# Tuning the lattice parameter a of Mg4Ga2O7 (P6_3/mmc) by pressure

To find the pressure at which Mg4Ga2O7 (P6_3/mmc) has a lattice parameter a of 3.2265 Å within 0.0050 Å, runs at several settings are calculated with MACE-MPA-0 in MACE. Calculations are available only at 0, 4, 8 and 16 GPa.

Starting at 0 GPa, the result is 3.2579 Å.

So far the value is too high. It is known that pressure usually shortens the lattice parameters, and this points to 4 GPa as the next setting. The calculation there gives 3.2286 Å. That is close enough to the target of 3.2265 Å, and the search stops here.